# Formation energy of Sc3InO6 (R3) as a function of share of Sc replaced by Al

The aim is the share of Sc replaced by Al giving Sc3InO6 (R3) a formation energy of -2.858 eV/atom, within 0.020 eV/atom, found by SevenNet-l3i5 calculations in SevenNet 0.13.0. Results are available solely for 0, 33.3, 66.7 and 100 %.

Run one, at 0 %, gives -3.019 eV/atom. With the first run at the end of the range already too low, the remaining candidates lie on one side. Of these, 66.7 % comes next and gives -2.728 eV/atom. A straight line through the last two runs reaches the target at about 37 %, and the nearest available setting, 33.3 %, gives -2.860 eV/atom. The target of -2.858 eV/atom is thus met within the tolerance.

The runs are tabulated below in order of execution.

\begin{tabular}{lr}
\hline
share replaced (\%) & formation energy (eV/atom) \\
\hline
0 & -3.019 \\
66.7 & -2.728 \\
33.3 & -2.860 \\
\hline
\end{tabular}